Following the in-plane stress of Si2GeN4 (P2_1/m) as the biaxial strain in the (001) plane changes, up to the target value

The question here is at which biaxial strain in the (001) plane the in-plane stress of Si2GeN4 (P2_1/m) reaches -2.78 GPa, within 0.60 GPa, and we answer it with GFN1-xTB calculations in tblite 0.8.0. Keep in mind, though, that runs are possible at -2, -1, +1 and +2 % and nowhere in between.

First we try -2 %. That gives -6.32 GPa. The value so far is too low, and since more stretching needs more tensile stress, the next setting to try is +1 %, which gives 2.96 GPa. The linear estimate from the last two runs is about -0.9 %. We take -1 %, as close as we can get, which gives -3.10 GPa. That is close enough, and with three runs made the search is finished.